I looked for the shear strain between [1-100] and [11-20] that brings the mean nearest-neighbour distance of MoN (NiAs type) to 2.157 Å, within 0.001 Å, using PBEsol in VASP. Only 0, +2.25, +4.5 and +6.75 % are available as settings for the runs, so intermediate values can't be checked directly.

First run: 0 %, giving 2.160 Å. That first value was too high, and because it came from the setting at the edge of the range, there's just one direction left to try. +4.5 % came next and gave 2.154 Å. From the last two runs, a linear estimate gives about +2.2 %. The next run is at +2.25 %, the closest setting available, and it gives 2.157 Å. Good enough, as it's inside the tolerance, and the search ends there.